This search covers 9 crystals that contain chlorine. The aim is a Young's modulus of 29.90 GPa, with a tolerance of 2.00 GPa, and the Young's modulus is computed with PET-OMat-S in UPET for one candidate at a time. Below are the values of volume per atom for all candidates, as obtained in earlier calculations.

| candidate | structure | volume per atom (Å³) |
|---|---|---|
| Tl3BrCl2 | P-6m2 | 35.92 |
| Ni3Sn2PCl | R3m | 16.85 |
| MgCl2 | P6_3/mmc | 26.51 |
| ScAlBr2Cl4 | P-1 | 25.07 |
| Ag3AuCl4 | I4/mmm | 22.23 |
| CsK3Cl4 | R-3m | 35.23 |
| CsHgCl3 | cubic perovskite | 31.49 |
| Rb2Sn4Br5Cl5 | Cm | 33.95 |
| In3BrCl2 | P-6m2 | 34.84 |

Among crystals that contain chlorine, a larger volume per atom has mostly gone together with a lower Young's modulus in earlier results. That trend helps decide which candidate to try next. We started with Ni3Sn2PCl, which gives 74.43 GPa. That is too high, so the next candidate should have a larger volume per atom. We chose Rb2Sn4Br5Cl5, whose volume per atom is 33.95 Å³, and it gives 9.32 GPa. A linear estimate from the two most recent results gives a volume per atom of about 28.55 Å³. The nearest remaining crystal is MgCl2, with 26.51 Å³, and it gives 30.28 GPa. This crystal is the one we were looking for, so the search stops here.